## Searching crystals that contain lead for one with the wanted volume per atom

I went looking among 13 crystals that contain lead for one with a volume per atom of 25.436 Å³ (tolerance 0.600 Å³), running VASP 6.6.1 with PBEsol on one candidate after another.

The table below gives the mean atomic mass of each candidate, known before the search.

| candidate | structure | mean atomic mass (u) |
|---|---|---|
| Si5Pb3 | C222 | 95.25 |
| K2PbO2 | Immm | 63.48 |
| SrZrTiPbO6 | P4mm | 52.99 |
| CdSn2PbTe3Se | Pmmm | 127.35 |
| PtPb4O6 | R-3c | 101.81 |
| ZrPb | CsCl type | 149.21 |
| SrHfNbPbO6 | F-43m | 66.22 |
| Sr2Pb | Pnma | 127.48 |
| MgSnPbSe3 | P3m1 | 97.85 |
| MnGa3Co3Pb | R3 | 81.01 |
| Mg2ZnPb2 | P2/c | 105.68 |
| NbPb2BiO6 | Pmm2 | 81.23 |
| MoPbSO2 | P4/mmm | 73.44 |

For crystals that contain lead, previous results suggest that a higher mean atomic mass tends to mean a larger volume per atom, and I picked candidates accordingly.

1. I started with PtPb4O6, whose volume per atom came out at 16.241 Å³.
2. As the last result was too low, the search moved to a higher mean atomic mass and took Sr2Pb (127.48 u), giving 37.611 Å³.
3. The last two points, on a straight line, suggest a mean atomic mass of about 112.86 u. Among those left, Mg2ZnPb2 is nearest with 105.68 u. It came out at 25.002 Å³.

That makes this the crystal I was after, matching 25.436 Å³ closely enough.